**Choosing the biaxial strain in the (001) plane for TiO2 (I4_1/amd) to reach a set birefringence**

This search looks for the biaxial strain in the (001) plane that brings the birefringence of TiO2 (I4_1/amd) to -0.1105, with a tolerance of 0.0020, using PBEsol calculations run in Quantum ESPRESSO 7.5. The available settings for this search are -2, -1, 0, +1 and +2 %, so the answer has to be taken from these alone.

A first calculation at +1 % gives a value of -0.1011. The first value is too high. A run at +2 % is needed to establish the direction, and it gives -0.0892. Drawing a straight line through the two most recent points gives roughly +0.2 % for the target. The closest setting we can use is 0 %, and it yields -0.1113. This is within the tolerance, and the search ends with three runs in total.